Which of 10 films that contain scandium has an ionisation energy of 3.37 eV, within 0.10 eV? I calculate the ionisation energy with RPBE in SIESTA 5.4.2, one candidate at a time. For the structures themselves I relied on a prior relaxation with PBEsol.

The following table lists the band gap for every candidate, as known from earlier calculations.

| candidate | crystal structure | film | band gap (eV) |
|---|---|---|---|
| YSc2InN4(100) | I4/mmm | 7.0 Å | 1.066 |
| Sc2AlN3(010) | C2/c | 13.9 Å | 0.479 |
| ScInN2(010) | Pna2_1 | 10.6 Å | 1.838 |
| YScN2(010) | C2/m | 5.0 Å | 0.240 |
| NaScO2(11-20) | R-3m | 9.4 Å | 3.396 |
| ScN(110) | rock salt | 9.5 Å | 0.426 |
| ScPO4(110) | I4_1/amd | 7.0 Å | 4.112 |
| MgScGaO4(11-20) | R3m | 8.2 Å | 3.216 |
| YSc2N3(110) | I4/mmm | 4.6 Å | 0.375 |
| ScGaInN3(11-20) | P3m1 | 9.5 Å | 0.196 |

Earlier results for films that contain scandium show that those with a larger band gap mostly have a higher ionisation energy. I use this to guide my choice. I start with NaScO2(11-20), whose ionisation energy comes out as 4.09 eV. To bring the value down, I go to a crystal with a smaller band gap: MgScGaO4(11-20) (3.216 eV). It gives 5.40 eV. For MgScGaO4(11-20) the result went against the rule of thumb and away from the target. This tells me that more than the band gap matters, and I go on with the search. Since the value is too high, I choose a crystal with a smaller band gap, namely YSc2InN4(100) at 1.066 eV. Its result is 3.34 eV. That matches the target of 3.37 eV, and I stop after three runs.